For In (I4/mmm), the pressure is adjusted until the lattice parameter a comes to 3.19 Å, within 0.01 Å. The lattice parameter a is calculated with PBE in SIESTA. Runs are available only at 0, 2, 4 and 8 GPa.

Starting at 0 GPa, the calculation gives 3.47 Å. So far the result is too high. Because pressure usually shortens the lattice parameters, the search moved to 4 GPa. That run gave 3.34 Å.

The last two runs, joined by a straight line, point to about 8.6 GPa. The next run is at 8 GPa, the nearest setting. It gives 3.19 Å. No further runs are needed. The tolerance is met.

Below is a table of all runs from this description, listed in order of execution.

```
pressure (GPa)  a (Å)
0                3.47
4                3.34
8                3.19
```